We searched 11 films that contain indium for one with an ionisation energy of 6.926 eV, within 0.090 eV, computing the ionisation energy of each candidate in turn with r2SCAN+rVV10 in the unnamed code. For each candidate the band gap is already known from earlier calculations:

```
candidate,crystal structure,film,band gap (eV)
InHO2(100),Pmn2_1,6.7 Å,2.247
InTlS2(100),I4/mcm,11.6 Å,1.363
In2O3(11-20),R-3c,5.5 Å,1.286
In3SbAsP(100),Imm2,8.7 Å,0.907
ZnInAsTe(11-20),R3m,6.4 Å,0.991
InAgS2(100),Pna2_1,10.5 Å,1.175
ScInO3(0001),R-3,9.5 Å,3.515
InCuO2(11-20),P6_3/mmc,8.4 Å,0.460
InGaZnO4(11-20),R3m,8.4 Å,1.877
YScInN3(110),I4mm,4.7 Å,0.933
ScInN2(11-20),–,"7 Å, Sc at the surface",1.652
```

Earlier results for films that contain indium show that those with a larger band gap mostly have a higher ionisation energy, which guides the choice among these candidates. A first calculation for In2O3(11-20) yields an ionisation energy of 6.755 eV. As this falls short of the target, we moved to ScInN2(11-20), a crystal with a larger band gap (1.652 eV), which gives 4.744 eV. With ScInN2(11-20) the value moved the wrong way, so the band gap is not the only factor at work, and we carried on with the remaining candidates. Since the result is too low, we chose InHO2(100), whose band gap is larger at 2.247 eV, and obtained 6.936 eV. With this the target of 6.926 eV is met within the tolerance, and this crystal is the answer.